We want to find the pressure at which InAuTeS (R3m) has a density of 7.4 g/cm³, give or take 0.1 g/cm³. To do so, we run calculations with PBE in VASP 6.6.1. It helps to keep in mind that the calculations cover just 0, 1.5, 3 and 4.5 GPa, and nothing beyond these settings.

We begin at 0 GPa, which gives 6.6 g/cm³. It is known that pressure raises the density. Because the result obtained so far is too low, the next run uses 3 GPa, and it yields 7.1 g/cm³.

A straight line through the last two runs reaches the target at about 4.8 GPa. The nearest available setting is 4.5 GPa, which gives 7.3 g/cm³. The value now falls within the accepted range around the target, so the search is complete after three runs.

A summary of all these runs, in the order in which they were made, is given in the table.

| pressure (GPa) | density (g/cm³) |
|---|---|
| 0 | 6.6 |
| 3 | 7.1 |
| 4.5 | 7.3 |